Finding a crystal with a given minimum direct gap among crystals that contain sulfur

We look for a crystal with a minimum direct gap of 5.727 eV, within 0.070 eV, among 14 crystals that contain sulfur. Each candidate is calculated separately with PBEsol, using VASP.

The table below gives the known mean atomic mass of every candidate.

| candidate | structure | mean atomic mass (u) |
|---|---|---|
| CaZrHg2S4 | Pc | 82.6 |
| Cs6ZnSnS6 | Cm | 83.9 |
| Mg2Pb2SeS3 | P3m1 | 79.8 |
| Na2LiS3 | Amm2 | 24.8 |
| SiS2 | C2 | 30.7 |
| BaSeS | Cc | 82.8 |
| CdZnS2 | P6_3mc | 60.5 |
| Mg3Pb3SeS5 | P3m1 | 77.8 |
| MgZn4Hg3S8 | Pm | 71.5 |
| AuCSN | R3m | 63.8 |
| BaCuSF | P4/nmm | 63.0 |
| Bi4SeS5 | P2_1/m | 107.5 |
| SrGa2S4 | Cccm | 50.8 |
| MgSO4 | Cmcm | 20.1 |

The search is guided by a trend seen in earlier results for crystals that contain sulfur, where a higher mean atomic mass mostly comes with a smaller minimum direct gap.

1. For Cs6ZnSnS6, the first candidate, the result is 1.951 eV.
2. Since the last result is too low, MgSO4 is chosen next for its lower mean atomic mass of 20.1 u. The calculation gives 5.688 eV.

The result falls within the tolerance, so this crystal is the one sought, found after two runs.